Among 12 films with (110) faces, we look for one whose electron affinity equals 1.39 eV within 0.10 eV. GPAW calculates the electron affinity at the PBEsol level for one candidate at a time.

Earlier calculations supply the mean nearest-neighbour distance for every candidate. The table collects these values.

```
candidate       crystal structure                     film  mean nearest-neighbour distance (Å)
ZnSnP2(110)                 I-42d                    8.0 Å                                 2.38
In3As2P(110)               C222_1                    5.7 Å                                 2.56
PbTe(110)               rock salt                    4.6 Å                                 3.01
YAl2N3(110)                Cmc2_1                   15.0 Å                                 1.93
GaAgSe2(110)                I-42d                    6.3 Å                                 2.42
CsKSe(110)           half-Heusler                   11.3 Å                                 3.32
Hg2TeSe(110)                    –   9 Å, Te at the surface                                 2.64
KCl(110)                rock salt                    8.8 Å                                 3.03
Al7Sb2As5(110)                  –  14 Å, Sb at the surface                                 2.47
ScPdSb(110)          half-Heusler                    8.9 Å                                 2.65
Cs3I2Br(110)               P4/mmm                    6.3 Å                                 3.69
AlSb(110)             zinc blende                    8.7 Å                                 2.65
```

For films with (110) faces, earlier results link a larger mean nearest-neighbour distance to a smaller electron affinity in most cases, and the search follows this trend. We start with ZnSnP2(110), which gives 4.55 eV. Above target. Next comes Cs3I2Br(110), with a larger mean nearest-neighbour distance (3.69 Å), and the result is 1.44 eV. That value meets the target, which identifies this crystal and ends the search.